For W4Te7Se (P3m1), the strain along [1-100] under uniaxial stress is varied until the mean nearest-neighbour distance comes to 2.700 Å within 0.001 Å, with each run calculated by rev-vdW-DF2 in VASP. Runs are possible only at the following settings: -3, -2, -1 and 0 %.

Starting at 0 %, the calculation gives 2.707 Å.

Our value at this stage is too high, and stretching a crystal usually moves its atoms apart. The next setting is therefore −1 %, with a result of 2.700 Å. With this result inside the tolerance, no further runs are needed.